Among 13 crystals that contain magnesium, which has a Young's modulus of 16.0 GPa, within 3.0 GPa? We calculate the Young's modulus for one candidate after another with PBE+D3(BJ) in VASP 6.6.1. Values of volume per atom for the candidates, known from earlier calculations, are given in the table.

| candidate | structure | volume per atom (Å³) |
|---|---|---|
| MgTe | zinc blende | 32.9 |
| SrMgO2 | P4/mmm | 14.0 |
| MgS | zinc blende | 22.2 |
| Mg3CdO4 | P-43m | 12.9 |
| Mg2PI | R3m | 29.0 |
| Mg3Te2Se | P3m1 | 30.4 |
| Mg2AsI | R3m | 30.6 |
| MgBr2 | CdI2 type | 26.3 |
| Mg4I5Br3 | Cm | 31.1 |
| MgCdCl4 | P2/m | 23.6 |
| MgTe | rock salt | 25.3 |
| MgHgI4 | P-4m2 | 39.8 |
| CaMgH4O4 | C2/m | 9.3 |

Earlier results for crystals that contain magnesium show that those with a larger volume per atom mostly have a lower Young's modulus. This guides the choice of the next candidate.

The first run concerns Mg3CdO4 and gives 99.4 GPa. This result is too high. A crystal with a larger volume per atom is tried next. That is Mg2PI, with a volume per atom of 29.0 Å³. It gives 28.0 GPa. Linear estimate from the last two points: a volume per atom of about 31.7 Å³. The closest remaining candidate is Mg4I5Br3, at 31.1 Å³, which gives 25.8 GPa. The result exceeds the target. We therefore choose MgTe (zinc blende), whose volume per atom is larger (32.9 Å³), and obtain 31.6 GPa. Contrary to the expected trend, MgTe (zinc blende) lies further from the target. The volume per atom alone does not decide the outcome, and we proceed. Since that is too high, MgHgI4 is run next for its larger volume per atom (39.8 Å³). It gives 14.2 GPa. The search therefore ends with this crystal.